Using PBEsol in the unnamed plane-wave code, we calculate the longitudinal speed of sound of 10 crystals that contain ruthenium one by one until one reaches 6.708 km/s, within 0.050 km/s.

The mean atomic mass of each candidate is already known and is listed in the table below.

| candidate | mean atomic mass (u) |
|---|---|
| Al4NiPtIrRu (Pmmm) | 82 |
| IrRu3O8 (Immm) | 52 |
| Sc3Al3Ga2Ru (P-62m) | 51 |
| InRuPb (Imma) | 141 |
| Ru3WO8 (Immm) | 51 |
| Ti2Ru3W (P4/mmm) | 97 |
| TiAl2Ru3 (P4/mmm) | 68 |
| AgRu3 (Cu3Au type) | 103 |
| Ru3WSi2 (P4/mmm) | 91 |
| AlRhRuMo (P4mm) | 82 |

Earlier data on crystals that contain ruthenium show a tendency that helps here. Those with a higher mean atomic mass mostly have a lower longitudinal speed of sound, and the next candidate is chosen accordingly. For Ru3WO8, the first candidate, the calculated longitudinal speed of sound is 7.022 km/s. The value is too high. A higher mean atomic mass should help, so TiAl2Ru3 (68 u) is next. Its result is 6.675 km/s. The search ends with this crystal, after two runs.